Suppose we want the volume per atom of In3SbAs2 (I-4m2) to be 26.197 Å³, within 0.300 Å³. At which share of In replaced by Al does this happen? We find out through calculations with SevenNet-l3i5, run in SevenNet 0.13.0. Only 0, 16.7, 66.7, 83.3 and 100 % are available as settings for the runs, and any answer must be chosen from among them.

At 0 %, the starting point of the search, the result is 31.879 Å³.

Since the first run sat at the edge of the available settings and its value was too high, all remaining candidates lie on one side. Of these, 16.7 % comes next, and it gives 30.684 Å³.

A straight line through the last two runs reaches the target at about 79 %. The nearest setting available is 83.3 %, and it gives 26.945 Å³.

From a linear estimate based on the latest two runs, the target should be reached at about 97 %. We choose 100 % as the nearest setting and obtain 25.994 Å³.

This is close enough to 26.197 Å³ to count as a match, so no further runs are needed. In total we made four runs.

The table below lists every run described above, in the order in which we carried them out.

| share replaced (%) | volume per atom (Å³) |
|---|---|
| 0 | 31.879 |
| 16.7 | 30.684 |
| 83.3 | 26.945 |
| 100 | 25.994 |